For ZnSn3O4 (R3m), the task is to find the pressure at which the density comes to 6.14 g/cm³, give or take 0.01 g/cm³. The runs were done with rev-vdW-DF2 in VASP 6.6.1. Keep in mind that we can only run the calculations at 0, 0.5, 1 and 2 GPa, so the answer has to be one of those settings.

At 0 GPa, the starting point, the result is 5.93 g/cm³. The current result is too low, and pressure raises the density. Putting those two together, the next setting to try was 0.5 GPa. It gave 5.99 g/cm³. The last two points, joined by a straight line, hit the target at about 1.75 GPa. The nearest setting to that is 2 GPa, which comes out at 6.14 g/cm³. That is close enough to 6.14 g/cm³, so no further runs were needed.

If it helps, this table lists each run from the first to the last.

```
pressure (GPa)  density (g/cm³)
0                          5.93
0.5                        5.99
2                          6.14
```